At what strain along [010] under uniaxial stress does Li8SiGeO8 (Amm2) reach a minimum direct gap of 5.055 eV, within 0.005 eV? To find out, I run calculations with r2SCAN in GPAW. Structural relaxation was done beforehand with PBE. For reference, the settings that can be run are -0.5, 0, +0.5 and +1 %. Values in between cannot be computed directly.

The run at 0 % comes out at 5.123 eV. Too high so far. Since a single run gives no direction, a second one follows at +1 %, with 5.058 eV. The result is within the tolerance, so no further runs are needed. The search took two runs in total.